Screening crystals that contain cobalt for a target formation energy

Goal: a formation energy of -0.367 eV/atom, within 0.030 eV/atom, among 12 crystals that contain cobalt. Candidates are run singly with PBEsol in Quantum ESPRESSO 7.5. Mean atomic mass is already known for each candidate:

| candidate | mean atomic mass (u) |
|---|---|
| TiCo2NiSi2 (Pmc2_1) | 47 |
| CoPd4PtSiGe2 (Pm) | 95 |
| Be2GaCo4Ge (R-3m) | 50 |
| CoNi2Pt (Pmmm) | 93 |
| CoRe6Mo (P-6m2) | 159 |
| FeCoPd2 (P2/m) | 82 |
| CoCuSn2 (P-3m1) | 90 |
| AlCo4Ge3 (R3) | 60 |
| CoW (CsCl type) | 121 |
| Al5CoNi2CuIr (Pm) | 57 |
| LaMg2Co9 (R-3m) | 60 |
| CoP (Pnma) | 45 |

Earlier results for crystals that contain cobalt show that those with a higher mean atomic mass mostly have a higher formation energy. This guides the choice of the next candidate.

The first candidate is TiCo2NiSi2, with a formation energy of -0.640 eV/atom.

To raise the value, FeCoPd2 (mean atomic mass 82 u, so higher) is tried: 0.049 eV/atom.

Be2GaCo4Ge follows, chosen for its lower mean atomic mass of 50 u. Result: -0.346 eV/atom.

That meets the target within the tolerance. This crystal is the one sought, and the search ends here.